Calculations with PBE in the unnamed code are used to search 12 crystals that contain titanium for one with an effective electron mass of 0.675 mₑ, within 0.060 mₑ. Only one candidate is calculated at a time. Earlier calculations give the band gap of the candidates, which is tabulated below.

| candidate | band gap (eV) |
|---|---|
| Ba2Ti3PbO9 (P3m1) | 2.60 |
| Ba3HfTi2O9 (P4mm) | 1.83 |
| KTi2AlO6 (P4/mmm) | 1.04 |
| TiSnP2N6 (Imm2) | 0.81 |
| TiSiO4 (Cmmm) | 1.11 |
| BaNaTiBiO6 (F-43m) | 0.59 |
| Ba2SrTi3O9 (Cmmm) | 1.79 |
| ZrHfTiGeO8 (I-4) | 3.19 |
| ZrTiSn2O6 (Pmm2) | 1.63 |
| BaCaTi2O6 (P4/mmm) | 1.83 |
| BaSrTi2O6 (P4/mmm) | 1.81 |
| ZrTiZn2O6 (C2/m) | 2.28 |

Earlier results for crystals that contain titanium show a tendency for a larger band gap to go with a larger effective electron mass, and this tendency guides the search.

The search is begun with ZrTiZn2O6, for which 1.239 mₑ is obtained.

As the result is too high, ZrTiSn2O6 is taken next, its band gap of 1.63 eV being smaller. The calculation gives 0.340 mₑ.

As the result is too low, Ba3HfTi2O9 is taken next, its band gap of 1.83 eV being larger. The calculation gives 0.692 mₑ.

This result is within the tolerance of the target, so the search among the crystals is complete.